The question addressed here is what biaxial strain in the (0001) plane gives Ge (P6_3/mmc) a maximum zone-centre phonon frequency without LO shift of 299 cm⁻¹, within 1 cm⁻¹. It is answered by a sequence of PBE calculations in GPAW 26.7.0. Calculations are available only at the following settings: -4.5, -3, -1.5 and 0 %.

A first calculation at -1.5 % returns 289 cm⁻¹.

The result lies below the target. To establish the direction of the trend, a second run is performed at -3 %, with the result 299 cm⁻¹. With this result inside the tolerance, the search is complete after two runs.